For ZrHfTi2O8 (I-4), the aim is to find the biaxial strain in the (001) plane at which the minimum direct gap becomes 5.59 eV, within 0.01 eV. This was done with GLLB-SC, using GPAW 26.7.0. I should mention that the geometries were relaxed with PBE before these calculations were done. I should say that runs are possible at 0, +0.5, +1 and +1.5 % and at nothing in between.

The first setting tried was 0 %, and it gave 5.64 eV.

Next comes +0.5 %, with a result of 5.59 eV. The reason for this choice is that the first run, at an end of the available settings, gave a value that was too high, which leaves only one side open. This result is close enough to 5.59 eV, so no further runs are needed. The search took two runs in total.